This search concerns CaF2 (fluorite): which share of Ca replaced by Ba brings its gap between filled and empty levels to 9.238 eV, within 0.040 eV? Each run is a calculation with HSE06 in the unnamed code. The runs are restricted to the settings 0, 6.25, 12.5 and 25 %. Intermediate values cannot be computed.

The initial run at 12.5 % gives a value of 9.015 eV. This is too low. One run does not show which direction to take, so a second run is made at 6.25 %. It gives 9.244 eV.

The result lies within the tolerance of the target value, so the search is complete after two runs. Interpolating between the runs gives about 6.41 % for a value of exactly 9.238 eV.